### Search among crystals that contain zirconium by electronic permittivity

Sought is the one among 12 crystals that contain zirconium whose electronic permittivity equals 4.954 within 0.070. Each candidate is calculated in turn with r2SCAN using the unnamed plane-wave code.

Earlier calculations give the following values of minimum direct gap for the candidates.

```
candidate   structure  minimum direct gap (eV)
Zr2SN2       P6_3/mmc                     1.97
ZrSe2           I-42d                     2.18
Zr2As3PS12         Pm                     1.61
SrZrO3         I4/mcm                     4.30
Ba2ZrSnO6       Fm-3m                     4.84
ZrO2             Pbca                     4.37
Zr2HfTiO8        Amm2                     3.33
Zr3HfO8         P-42m                     4.81
ZrSn2Pb3O9       Pmm2                     2.73
PbZrO3            R3m                     3.58
ZrTi2Pb3O9       Pmm2                     2.66
ZrO2             C2/m                     5.19
```

Earlier results for crystals that contain zirconium show that those with a larger minimum direct gap mostly have a lower electronic permittivity. This guides the choice of candidates. Starting with Zr2HfTiO8, the calculation gives 5.478. For PbZrO3, chosen for its larger minimum direct gap of 3.58 eV after a result that was too high, the calculation gives 5.390. According to a straight line through the last two results, the target corresponds to a minimum direct gap near 4.82 eV. Zr3HfO8, whose minimum direct gap of 4.81 eV is closest among those left, yields 4.989. This is the crystal that was looked for, and the search ends here.